The share of O replaced by C is varied until the lattice parameter a of IrO2 (rutile), calculated with PET-MAD-S 1.6 in UPET, lies within 0.002 Å of 4.518 Å. Calculations are available only at 0, 3.12, 6.25 and 12.5 %.

The search starts at 6.25 %, which gives 4.498 Å. This is too low, and one run does not show which way to go, so a second run follows at 3.12 %. It gives 4.492 Å. The step moved away from the target. Going to the other side, at 12.5 %, gives 4.517 Å. The result is within the tolerance, and no further run is needed.